**Screening crystals that contain phosphorus for a target maximum zone-centre phonon frequency without LO shift**

Among 10 crystals that contain phosphorus, we want one with a maximum zone-centre phonon frequency without LO shift of 446.94 cm⁻¹, accepting a deviation of up to 20.00 cm⁻¹. The candidates are run one by one with MACE-MPA-0+D3(BJ) in MACE 0.3.16. For each candidate we already know the mean atomic mass, as shown below.

```
candidate,structure,mean atomic mass (u)
Ga4SbAs2P,P3m1,72.68
P8Se11O,P1,56.62
Al2Ga6P7N,Pm,43.95
Li2TaPO6,P4/m,32.18
Ga2In3As3P2,R3m,77.06
CuPH2O2,C2/m,21.42
NaSbP2Se6,C2,68.05
Ge3As2P,C2/m,66.45
ZnSnAsP,I2_12_12_1,72.50
Al5InP6,P3m1,36.30
```

Earlier results for crystals that contain phosphorus show that those with a higher mean atomic mass mostly have a lower maximum zone-centre phonon frequency without LO shift. We use this to guide the choice of candidates.

1. Our first calculation was for ZnSnAsP. Its maximum zone-centre phonon frequency without LO shift is 323.62 cm⁻¹.
2. This falls short of the target. A candidate with a lower mean atomic mass is needed, and NaSbP2Se6, with a mean atomic mass of 68.05 u, gives 433.59 cm⁻¹.

This crystal is the one we were looking for, so the search stops here.